### Finding the thickness of a film with (110) faces that gives InAs (zinc blende) a chosen minimum direct gap

This section describes how I searched for the thickness of a film with (110) faces at which the minimum direct gap of InAs (zinc blende) equals 0.801 eV within 0.020 eV, with calculations at the PBE level in GPAW. Only 6.5, 8.7, 10.9 and 13.1 Å can be used as settings.

At 6.5 Å, the first calculation yields 0.839 eV.

First run: an extreme setting, and the value is too high. There is nothing further out in that direction, so the search moves the other way. 10.9 Å gives 0.586 eV.

Because the results at 6.5 Å and 10.9 Å lie on either side of the target, I tried 8.7 Å next. This gives 0.793 eV.

This falls within the tolerance, which ends the search after three runs.